Strain along [010] under uniaxial stress as a means of setting the transverse strain of CoCuSiGe (Pm)

At what strain along [010] under uniaxial stress does the transverse strain of CoCuSiGe (Pm) reach 0.518 %, within 0.070 %? We answer this with PBEsol calculations in VASP. Runs are limited to -1.6, -0.8, +0.8 and +1.6 %, and no intermediate settings are available.

The initial calculation at -0.8 % yields 0.311 %.

Physically, a crystal that is stretched in one direction usually shrinks across it. As the value so far is too low, the next run was made with -1.6 %, which yields 0.644 %.

The target of 0.518 % falls between the results obtained for -1.6 % and -0.8 %, two adjacent settings, and both miss it by more than the tolerance. The search therefore ends with -1.6 % as the closest setting, at 0.644 %. A straight line through the two results reaches the target near -1.30 %.